Which of 13 films with (001) faces that contain silicon has a work function of 4.570 eV, within 0.040 eV? Candidates are calculated one after another with PBEsol in VASP 6.6.1. The mean nearest-neighbour distance of each candidate is known from earlier calculations and is listed below.

```
candidate      crystal structure                    film  mean nearest-neighbour distance (Å)
TiSi2(001)                  Fddd                   4.3 Å                               2.4679
TiNi2Si3(001)                  –  8 Å, Ti at the surface                               2.3220
ReSi(001)                  P2_13                   9.5 Å                               2.4353
HfNi2Si(001)                Pmma                  18.1 Å                               2.4068
HfPdSi(001)                 Pnma                  11.3 Å                               2.5469
Hf2TaSi3(001)                  –  8 Å, Ta at the surface                               2.5151
Ti2MoSi6(001)               C222                  19.4 Å                               2.5380
Ni3RuSi4(001)                  –  9 Å, Ru at the surface                               2.3320
CoReSi2(001)                P2_1                   4.7 Å                               2.3544
YbSi(001)                   Cmcm                   7.7 Å                               2.7116
CoPtSi2(001)                P2_1                   9.4 Å                               2.3358
CoIrSi2(001)                P2_1                   9.2 Å                               2.3392
TiSi(001)                   Pnma                   9.9 Å                               2.4492
```

In choosing among the candidates, use is made of the observation that, for films with (001) faces that contain silicon, a larger mean nearest-neighbour distance mostly goes with a smaller work function.

1. The first candidate is TiSi(001), with a work function of 4.135 eV.
2. The result is too low. Ni3RuSi4(001), whose mean nearest-neighbour distance is smaller at 2.3320 Å, follows and gives 4.534 eV.

With two runs made in total, this crystal is identified as the one sought.